**The biaxial strain in the (111) plane at which SrTe (rock salt) reaches the density I was after**

Using PBEsol in GPAW, I looked for the biaxial strain in the (111) plane at which the density of SrTe (rock salt) equals 4.79 g/cm³ to within 0.01 g/cm³. The settings available to me were limited to 0, +1.2, +2.4 and +3.6 %.

I started at +2.4 % and got 4.83 g/cm³.

So far the value was too high. It is well established that stretching a crystal usually lowers its density, so the next setting to try was +3.6 %, and it gave 4.78 g/cm³. This is within the tolerance, so the search is over.